Search for the biaxial strain in the (10-10) plane that gives BaPb2C2O6F2 (R-3m) a target density

At which biaxial strain in the (10-10) plane does BaPb2C2O6F2 (R-3m) have a density of 6.61 g/cm³? A deviation of up to 0.01 g/cm³ is accepted. The search uses rev-vdW-DF2 calculations run in Quantum ESPRESSO 7.5. No runs can be made at settings other than -2.25, -1.5, -0.75 and 0 %.

A first run at -0.75 % gives 6.55 g/cm³. The current value is too low. It is known that stretching a crystal usually lowers its density. The next setting is chosen on that basis. The run uses -1.5 %. It gives 6.61 g/cm³. This matches the target of 6.61 g/cm³ closely enough. The search ends.